# A crystal with the wanted surface energy among films with (001) faces that contain tellurium

The task here is to pick out, from 9 films with (001) faces that contain tellurium, one with a surface energy of 0.85 J/m² to within 0.02 J/m². The surface energy is calculated one crystal after another, using SevenNet-0 in SevenNet. We already have the mean nearest-neighbour distance for all candidates from earlier calculations:

| candidate | crystal structure | film | mean nearest-neighbour distance (Å) |
|---|---|---|---|
| ReTeS(001) | F-43m | 15.3 Å | 2.4781 |
| FeTe2(001) | Pnnm | 7.7 Å | 2.4514 |
| RuTe2(001) | Pa-3 | 12.8 Å | 2.6129 |
| InTe(001) | rock salt | 12.6 Å | 3.0087 |
| LaTe(001) | rock salt | 6.4 Å | 3.2124 |
| PbTe(001) | rock salt | 9.7 Å | 3.1824 |
| LaSbTe(001) | P4/nmm | 9.4 Å | 3.2556 |
| Rh3Te4(001) | C2/m | 11.9 Å | 2.5989 |
| Nb4AlTe8(001) | F-43m | 11.2 Å | 2.7115 |

For films with (001) faces that contain tellurium, previous results show the surface energy is mostly lower where the mean nearest-neighbour distance is larger. We use this to pick the next candidate.

Candidate 1 is LaTe(001), with a surface energy of 0.21 J/m².

Too low. Going to a smaller mean nearest-neighbour distance, I picked ReTeS(001) (2.4781 Å), which gives 0.25 J/m².

The result is below the target, so the next candidate should have a smaller mean nearest-neighbour distance. FeTe2(001) has 2.4514 Å and comes out at 0.86 J/m².

This result fits, so this crystal is the answer and the search ends.